This section determines the pressure at which Sb (R-3m) attains a minimum optical phonon frequency of 80 cm⁻¹, within 1 cm⁻¹, using PBE+D3(BJ) calculations carried out in CP2K 2026.2. Calculations are available at 0, 1.5, 3 and 4.5 GPa and at no other settings.

Starting at 0 GPa gives a value of 96 cm⁻¹. Too high a value from the first run, made at the end of the available range, leaves only one direction open. The next run therefore uses 3 GPa and gives 84 cm⁻¹. According to a straight line through the two most recent results, the target lies at about 4.0 GPa. Since the nearest setting available is 4.5 GPa, the next run is made there and gives 80 cm⁻¹. Since this falls within the tolerance, the search is complete.